### Searching among crystals that contain lanthanum for a crystal with a target density

Target: a density of 6.277 g/cm³, within 0.200 g/cm³, among 14 crystals that contain lanthanum. Method: r2SCAN in VASP 6.6.1, one candidate per run. For every candidate, the mean atomic mass is known in advance:

<table>
<tr><th>candidate</th><th>structure</th><th>mean atomic mass (u)</th></tr>
<tr><td>LaYO3</td><td>cubic perovskite</td><td>55.16</td></tr>
<tr><td>LaFe2BiO6</td><td>R-3</td><td>55.56</td></tr>
<tr><td>LaRu2As2</td><td>I4/mmm</td><td>98.18</td></tr>
<tr><td>LaYSi2O7</td><td>C2/c</td><td>36.00</td></tr>
<tr><td>LaAl2AsO6</td><td>R32</td><td>36.38</td></tr>
<tr><td>LaPtSb</td><td>half-Heusler</td><td>151.92</td></tr>
<tr><td>La2Br3Cl3</td><td>P-6</td><td>77.99</td></tr>
<tr><td>LaYO3</td><td>Pnma</td><td>55.16</td></tr>
<tr><td>LiLa2MgAg4</td><td>P4/mmm</td><td>92.57</td></tr>
<tr><td>SrLaScO4</td><td>I4mm</td><td>47.93</td></tr>
<tr><td>LaLuIn2O6</td><td>I-42m</td><td>63.95</td></tr>
<tr><td>La2Hg3Pt3</td><td>Amm2</td><td>183.10</td></tr>
<tr><td>LaGaAu</td><td>P6_3/mmc</td><td>135.20</td></tr>
<tr><td>La2SiGeO7</td><td>Cm</td><td>44.59</td></tr>
</table>

Earlier results for crystals that contain lanthanum show that those with a higher mean atomic mass mostly have a higher density. This guides the choice of the next candidate.

The first candidate is LaYO3 (cubic perovskite), with a density of 5.786 g/cm³.

The value is too low. We move to a higher mean atomic mass and take LaLuIn2O6 (63.95 u), which gives 7.879 g/cm³.

Because the last result exceeds the target, LaFe2BiO6 is taken next for its lower mean atomic mass of 55.56 u. Its result is 6.157 g/cm³.

This value satisfies the tolerance, and the search among the crystals stops with this one.